Among 10 crystals of space group Pm that contain nitrogen, the one with a band gap of 0.336 eV is to be found, to within 0.080 eV. The candidates are calculated one at a time in the unnamed code with PBEsol. Before the search is started, the known values of volume per atom for the candidates are listed, taken from earlier calculations.

| candidate | volume per atom (Å³) |
|---|---|
| Ga7BN8 | 10.5 |
| Si4GePbN8 | 11.8 |
| Zr2Si3GeN8 | 12.7 |
| Al4Ga2In2As5N3 | 18.5 |
| Sn2CN4 | 12.6 |
| AlIn3N4 | 14.1 |
| HfTiSi4N8 | 11.8 |
| GaIn3Sb2N2 | 22.2 |
| Al2Ga4In2As5N3 | 18.7 |
| GaIn3SbN3 | 17.5 |

From earlier results it is known that, for crystals of space group Pm that contain nitrogen, the band gap is mostly smaller when the volume per atom is larger. This rule, which is limited to crystals of space group Pm that contain nitrogen, is followed here.

The search is started with Si4GePbN8. Its band gap comes out as 1.523 eV.

The result lies above the target. For this reason GaIn3SbN3 is taken next, as its volume per atom is larger (17.5 Å³). A value of 0.000 eV is obtained.

A smaller volume per atom should bring the value up, so AlIn3N4 is chosen, with 14.1 Å³. Its result is 0.365 eV.

This crystal is therefore the one that was looked for, and the search is complete.